### WMoTe2S2 (Cm): volume per atom against biaxial strain in the (100) plane

This section determines, by r2SCAN+D3(BJ) calculations in VASP, the biaxial strain in the (100) plane that brings the volume per atom of WMoTe2S2 (Cm) to 21.980 Å³ within 0.030 Å³. Only the settings -0.75, 0, +0.75 and +1.5 % can be computed.

The search begins at 0 %, where the value obtained is 22.190 Å³.

It is known that stretching a crystal usually gives it more volume. With the present value too high, the next run uses −0.75 % and gives 21.973 Å³.

With this result the target of 21.980 Å³ is reached within the tolerance, and the search stops.